## Screening crystals of space group P2/m by band gap

The question for this part of the work was which of 9 crystals of space group P2/m reaches a band gap of 0.670 eV, within 0.050 eV. We answered it with r2SCAN+rVV10 calculations in VASP, one candidate after another. The mean atomic mass of every candidate is already known and is listed in the table below.

```
candidate  mean atomic mass (u)
Y6ScGaN8                   47.5
NbPtSe4                   100.6
ZrSnS4                     56.4
Al2Si2TeS                  45.0
Y6ScInN8                   50.3
YScAlInN4                  41.5
TiSnSe2S2                  64.8
Zr3Hf3CN5                  74.3
Y6ScAlN8                   44.8
```

The selection was guided by the trend seen earlier for crystals of space group P2/m, in which a higher mean atomic mass mostly comes with a smaller band gap. The first candidate was YScAlInN4, whose band gap came out as 1.852 eV. Since the value lay above the target, the next candidate was Zr3Hf3CN5, which has a higher mean atomic mass of 74.3 u, and its calculation returned 0.000 eV. A linear estimate from the latest two points places the target at a mean atomic mass of about 62.4 u, and TiSnSe2S2, whose mean atomic mass of 64.8 u is closest among those left, gave 0.000 eV. The result was too low. We therefore chose a candidate with a lower mean atomic mass, Y6ScAlN8 with 44.8 u, and obtained 0.573 eV. No crystal matching the target of 0.670 eV was found. According to the rule that steered the search and the values computed so far, the wanted crystal would have a mean atomic mass somewhere between 41.5 u and 44.8 u, and the untried candidates all lie outside this window. The result closest to it was Y6ScAlN8's, at 0.573 eV, after four runs in all.